**Finding the strain along [100] under uniaxial stress that gives Y2ZrCdO6 (P2_1/c) a chosen uniaxial stress**

We look for the strain along [100] under uniaxial stress at which Y2ZrCdO6 (P2_1/c) has a uniaxial stress of 0.7 GPa. A result within 0.1 GPa of this counts as a match. All runs use PBE in VASP. Only the following settings are open to us for calculations: -3, -1.5, +1.5 and +3 %. Any answer must come from one of these.

As a starting point we choose -1.5 %, and the calculation gives -0.5 GPa.

The value so far is too low. We know that more stretching needs more tensile stress, so the next setting should lie on the side this points to. We try +3 %, which gives 1.1 GPa.

A linear estimate from the last two runs puts the target at about +1.9 %. The nearest setting we can use is +1.5 %, which gives 0.5 GPa.

The search stops here with no match. A straight line between the results for +1.5 % and +3 % reaches 0.7 GPa at about +2.0 %, but those two neighbouring settings are the nearest we can use, and neither result is within the tolerance. The closer one is +1.5 %, at 0.5 GPa.